CoCuTe3 (C2/m), strain normal to the plane. Want −1.357 %, within 0.200 %. Will scan biaxial strain in the (001) plane. rev-vdW-DF2 calculations in VASP 6.6.1. We can compute at -2, -1, +1 and +2 % and at no other settings.

First run at −1 %: 1.221 %. The result is too high. From physics, a crystal that is stretched in a plane usually gets thinner across it. So the search goes to +2 %. It gives −2.425 %.

From a straight line through the last two results: about +1.1 %. Nearest setting, +1 %, gives −1.237 %. This is within the tolerance of the target. The search ends.